The aim is to find the biaxial strain in the (001) plane at which the volume per atom of MgMoPb2O6 (I4/m) reaches 12.857 Å³, within 0.020 Å³. This is determined with PET-OMat-S calculations in UPET 0.3.1. Runs are available at -3, -2, -1 and 0 % and at no intermediate or further settings.

A first run at -3 % results in 12.647 Å³. It is known that stretching a crystal usually gives it more volume. With the current value too low, this points to -2 % as the next setting. The run gave 12.750 Å³. A linear estimate from the last two results gives about -1.0 %. The closest setting that can be used is -1 %, and it gives 12.861 Å³. This is within the tolerance, so the search ends after three runs.